At which shear strain between [001] and [110] does the Drude plasma energy of NiSi2 (fluorite) reach 5.553 eV, within 0.005 eV? Calculations with PBEsol in Quantum ESPRESSO answer this. Runs could be performed at 0, +1.5, +3 and +4.5 % and at no other settings.

A first calculation at 0 % gives 5.515 eV. With the first run placed at the extreme end of the range and its result too low, the search could only move in one direction. +3 % was therefore tried next, giving 5.556 eV. The result falls within the tolerance, which concluded the search.